The goal is to find the biaxial strain in the (100) plane at which the band gap of ZrPtS4 (P2/m) comes to 0.20 eV, give or take 0.02 eV. The tool for this is LDA, run in SIESTA 5.4.2. Runs were possible at a fixed set of values, namely -4.5, -3, -1.5 and 0 %.

The search begins at 0 %, which gives 0.41 eV. The first run sat at one end of the range of settings, and its result came out too high. That leaves settings on one side only. The next run, at -1.5 %, gives 0.38 eV.

The value moved toward the target but did not reach it. The next run, at -4.5 %, goes further. It gives 0.00 eV. By a linear estimate, the target lies near -2.9 %. The next run uses the closest setting, -3 %. It returns 0.21 eV. This meets the target closely enough, and the search ends.